Search over biaxial strain in the (10-10) plane for a chosen density of Ca2TeSe (R-3m)

I want to know at which biaxial strain in the (10-10) plane the density of Ca2TeSe (R-3m) reaches 4.11 g/cm³, within 0.01 g/cm³. I answer this with PBE calculations in CP2K. The available runs cover -3, -2, -1 and 0 % and nothing in between.

The run at 0 % comes out at 4.00 g/cm³.
With the value too low, I used what is known from physics: stretching a crystal usually lowers its density. That pointed me to -1 %, and the run gave 4.06 g/cm³.
From a straight line through the last two runs I expect the target near -1.8 %, so I go to -2 %, the closest available. The result is 4.11 g/cm³.
So the answer is -2 %, where the value is 4.11 g/cm³, close enough to 4.11 g/cm³. I needed three runs.

Each run discussed in this entry appears in the following table, in the order it was made.

| strain (%) | density (g/cm³) |
|---|---|
| 0 | 4.00 |
| -1 | 4.06 |
| -2 | 4.11 |